The goal is a band gap of 3.869 eV for Ga3AlN4 (P3m1), give or take 0.040 eV. The question is what pressure gets there. We use HSE06@PBE calculations in GPAW to find out. Before these calculations, the structures had been relaxed with PBEsol. Runs were possible at a fixed set of settings only. These were 0, 5, 10 and 20 GPa.

The search begins at 0 GPa, with a result of 3.662 eV.

The first run sat at one end of the range of settings, and its value was too low. That leaves only settings on one side. The next run uses 10 GPa. It gives 4.053 eV.

A straight line through the last two runs hits the target at about 5.3 GPa. The nearest available setting is 5 GPa. It gives 3.867 eV.

This is close enough to the target of 3.869 eV. The search stops after three runs.